# Selecting from crystals that contain barium by mean nearest-neighbour distance

Target: a mean nearest-neighbour distance of 2.0565 Å ± 0.0400 Å, sought among 11 crystals that contain barium. Each candidate is a separate r2SCAN calculation in VASP 6.6.1. The candidates and their previously known mean atomic mass are listed here.

```
candidate  structure  mean atomic mass (u)
BaMg2Bi2       P-3m1                120.78
BaHfN2        P4/nmm                 85.96
BaAlGeH         P3m1                 59.49
Ba2GeO4       I4/mmm                 58.76
BaAg2S2       I4/mmm                 83.44
Ba4Sb2O       I4/mmm                115.55
BaBi2           Cmcm                185.10
Ba4BiPSe        I4mm                124.03
BaSi2      CdI2 type                 64.50
Ba2BiPO6       Fm-3m                 61.06
BaNbAl2O6      I-42m                 38.02
```

The choice was guided by earlier results for crystals that contain barium: where the mean atomic mass is higher, the mean nearest-neighbour distance is mostly larger as well. The first candidate is BaBi2, with a mean nearest-neighbour distance of 3.3753 Å. With the result too high, the next choice is BaAg2S2, which has a lower mean atomic mass (83.44 u). The calculation gives 2.8111 Å. The value is above the target, so BaNbAl2O6 is chosen for its lower mean atomic mass of 38.02 u. Its result is 2.0169 Å. The result lies within the tolerance, which makes this the crystal being looked for.